**Finding the pressure that gives ZrTiN2 (P4/mmm) the volume per atom I want**

The aim is to locate the pressure for which the volume per atom of ZrTiN2 (P4/mmm) comes to 10.85 Å³ within 0.02 Å³, using PBE in VASP. Keep in mind that the available settings are limited to 0, 2, 4 and 8 GPa.

Starting at 0 GPa, the calculation yields 11.02 Å³. Because pressure lowers the volume per atom, a result that is too high points toward 2 GPa. Running that setting gives 10.93 Å³.

A linear estimate from the last two results points to roughly 3.8 GPa. Running at 4 GPa, the nearest setting to that, gives 10.85 Å³. This is close enough to the target of 10.85 Å³, and the search ends after three runs.